Searching among crystals of three elements for a target density

Looking for a density of 5.716 g/cm³ within 0.200 g/cm³ among 12 crystals of three elements, calculating one candidate at a time with PBEsol in VASP.

Here is the mean atomic mass for every candidate, known before the search:

```
candidate  structure  mean atomic mass (u)
LaLuS3          Pnma                  82.0
ZrVO4             Pc                  34.4
MgSO4           Pnma                  20.1
Pt4TeS7          R3m                  94.4
CoNi2B3         C2/m                  34.8
GdGaO3           R3c                  55.0
Fe6Ge2B        P-62m                  54.6
ZrHf5N2           C2                 126.5
Ca2MgSe3       P-3m1                  56.9
Fe3PtB4           Pm                  50.7
In3Ag3Bi2         Pm                 135.8
Pd2PtTe6         R-3                 130.4
```

Among crystals of three elements, a higher mean atomic mass mostly goes with a higher density in earlier results. We use that to guide the choice. Pd2PtTe6 goes first and gives 9.008 g/cm³. The last result is above the target, so the search moves to a lower mean atomic mass. LaLuS3, with 82.0 u, gives 5.804 g/cm³. This is the crystal we were looking for, found after two runs.